At which biaxial strain in the (001) plane does the density of states near the Fermi level of EuB6 (Pm-3m) reach 0.938 states/eV per atom, within 0.006 states/eV per atom? Calculations with PBEsol in VASP answer this. Runs can be made at 0, +1, +2 and +3 % only.

The search starts at 0 %. This gives 0.862 states/eV per atom.
A result that is too low at an extreme setting leaves settings on one side only. The search therefore continued with +2 %. This run gave 0.938 states/eV per atom.
The result lies within the tolerance. No further runs were needed.